We want the pressure at which BaSe (rock salt) has a mean nearest-neighbour distance of 3.354 Å, give or take 0.002 Å. I used LAK in VASP to find it. I can only run it at 0, 0.5, 1 and 1.5 GPa.

The first run, at 0 GPa, gives 3.368 Å. The current value is too high. The relevant fact here is that pressure usually brings the atoms closer together. Following it, the next setting is 0.5 GPa. That run gives 3.354 Å. This is close enough to 3.354 Å. The search ends after two runs.